One at a time, 10 crystals of space group R-3m are calculated with PBEsol in the unnamed plane-wave code until one gives a Debye temperature of 316 K within 10 K.

As a starting point, the table below gives the volume per atom of each candidate from earlier calculations.

| candidate | volume per atom (Å³) |
|---|---|
| LiAsSe2 | 19.90 |
| Cs3K2AgSb2 | 40.05 |
| K4PbP2 | 37.00 |
| Ge5SnN8 | 10.51 |
| Sn2TeS3 | 25.50 |
| MgAl | 19.11 |
| Ta2Al3Ni | 14.48 |
| CuScO2 | 12.53 |
| TiTaGe2 | 17.14 |
| ThPb | 29.09 |

Earlier results for crystals of space group R-3m indicate that those with a larger volume per atom mostly have a lower Debye temperature, which is used to guide the search.

1. For K4PbP2, the first candidate, the calculated Debye temperature is 167 K.
2. Next is ThPb, whose volume per atom of 29.09 Å³ is smaller. Its result is 175 K.
3. Since the value is too low, LiAsSe2 is tried next, having a smaller volume per atom of 19.90 Å³. It yields 309 K.

The result matches the target of 316 K, so this crystal is the one sought.